At what biaxial strain in the (100) plane does the volume per atom of TiNb2Co8Mo (P-4m2) come to 12.05 Å³, within 0.03 Å³? I answered this with PET-OMat-S calculations in UPET. Only a fixed set of settings was available for the calculations, namely -2, -1, 0, +1 and +2 %, so the answer has to be one of these.

I started at 0 %, which gives 12.37 Å³. It is known that stretching a crystal usually gives it more volume. As the result up to this point was too high, this pointed towards −1 %, which gave 12.22 Å³. A straight line through the last two runs reaches the target at about −2.1 %. The nearest available setting is −2 %, which gives 12.06 Å³. As this falls within the tolerance, no further runs were needed.